For NbCo2 (cubic Laves), the biaxial strain in the (001) plane is sought at which the strain normal to the plane comes to -2.48 %, with a tolerance of 0.30 %. The runs are PBE calculations performed in VASP. The set of settings at which runs are possible is limited to -3, -1.5, +1.5 and +3 %.

At -3 %, the first calculation yields 3.06 %. The current value is too high. It is known that a crystal that is stretched in a plane usually gets thinner across it. The search therefore moves to -1.5 %, which yields 1.47 %. The value moved towards the target but not far enough. Continuing in the same direction, the run at +3 % gives -2.60 %. The result is within the tolerance, so the search is complete after three runs. From interpolation between the calculated points, a value of exactly -2.48 % corresponds to about +2.87 %.